The pressure is sought at which the volume per atom of NaI (rock salt) comes to 31.955 Å³, to within 0.100 Å³. Runs use PW91 with GPAW 26.7.0. Calculations are available only at 0, 0.5, 1 and 1.5 GPa.

At 0 GPa, the starting point, the result is 34.739 Å³. The current result is too high, and pressure lowers the volume per atom. The search therefore moves to 0.5 GPa. This gives 33.683 Å³.

A straight line through the last two runs reaches the target at about 1.32 GPa. The nearest available setting, 1.5 GPa, gives 32.004 Å³. This satisfies the tolerance. No more settings are tried.